This section determines the pressure at which Ta2Nb2VN5 (Imm2) has a volume per atom of 10.086 Å³, to within 0.010 Å³, using PBEsol calculations in VASP 6.6.1. I could run the calculations only at the following settings: 0, 2, 4 and 6 GPa.

At 2 GPa, the first calculation yielded 10.110 Å³. The last result was too high, and because pressure lowers the volume per atom, the following run used 4 GPa. It returned 10.051 Å³. This search found no suitable setting. For the neighbouring settings 2 GPa and 4 GPa, the results lie on either side of 10.086 Å³, each outside the tolerance. I take 2 GPa, at 10.110 Å³, as the closest, and linear interpolation suggests about 2.8 GPa.